To find the biaxial strain in the (110) plane at which BaS3 (P-42_1m) has a band gap of 2.19 eV (within 0.01 eV), I ran mBJ calculations in VASP 6.6.1. The crystal structures were relaxed with PBEsol beforehand, and these calculations use those geometries. We can run the calculations at -3, -2, -1 and 0 % and at no other setting.

At 0 %, the first calculation gives 2.29 eV. The first result, taken at the outermost setting, exceeded the target. The search can only move one way from there, so -1 % followed, giving 2.25 eV. Still short of the target, though moving the right way. A run further on at -2 % gives 2.18 eV. At -2 % the result is 2.18 eV, so the target is met after three runs.

Here are all the runs described above, in the order they were made:

```
strain (%)  band gap (eV)
0                    2.29
-1                   2.25
-2                   2.18
```